# Selecting from films with (110) faces by electron affinity

This search identifies, among 10 films with (110) faces, a crystal whose electron affinity equals 3.549 eV within 0.100 eV, calculating one candidate at a time (r2SCAN, GPAW). All crystal structures had been relaxed with PBE prior to these calculations.

Previously calculated band gaps of the candidates are given below.

| candidate | crystal structure | film | band gap (eV) |
|---|---|---|---|
| InAs(110) | zinc blende | 8.7 Å | 1.07 |
| CsH(110) | CsCl type | 21.8 Å | 2.62 |
| KBH4(110) | F-43m | 9.4 Å | 6.08 |
| GaCuSe2(110) | I-42d | 8.0 Å | 1.24 |
| BP(110) | – | 10 Å, P at the surface | 0.76 |
| NaCl(110) | rock salt | 4.0 Å | 5.31 |
| GaP(110) | zinc blende | 3.9 Å | 2.22 |
| SiGeSn2(110) | C2/m | 6.1 Å, H-capped | 1.87 |
| LiSi2N3(110) | – | 9 Å, Li at the surface | 4.17 |
| CdTe(110) | zinc blende | 11.7 Å | 1.67 |

Earlier results for films with (110) faces show that a larger band gap mostly goes with a smaller electron affinity, which guides the choice.

1. LiSi2N3(110) is tried first, with an electron affinity of 1.565 eV.
2. The result falls short of the target. Next is CdTe(110), with a smaller band gap of 1.67 eV, which yields 3.873 eV.
3. The linear estimate is a band gap of about 2.02 eV. SiGeSn2(110), whose band gap is 1.87 eV, comes nearest and gives 3.435 eV.

No untried candidate has a band gap between 1.67 eV and 1.87 eV, the interval implied by the results so far and by the rule guiding the search. The search therefore ends without a match. The closest result is 3.435 eV, for SiGeSn2(110).